For Cs2PtCl6 (Fm-3m), we look for the biaxial strain in the (001) plane that brings the minimum direct gap to 1.960 eV, within 0.001 eV. Each setting is calculated with PBEsol, using VASP. Only the following settings can be run: -1.5, -0.75, 0, +0.75 and +1.5 %.

The first run, at +1.5 %, gives 1.963 eV.
First run: extreme setting, value too high. Only the settings on one side remain, so 0 % comes next. Result: 1.957 eV.
Drawing a straight line through the last two points puts the target near +0.75 %. We run at +0.75 %, the closest setting, and get 1.960 eV.
Since this lies within the tolerance, the setting is accepted and the search ends.

Below is the full list of runs, in the same order as they were made.

| strain (%) | minimum direct gap (eV) |
|---|---|
| 1.5 | 1.963 |
| 0 | 1.957 |
| 0.75 | 1.960 |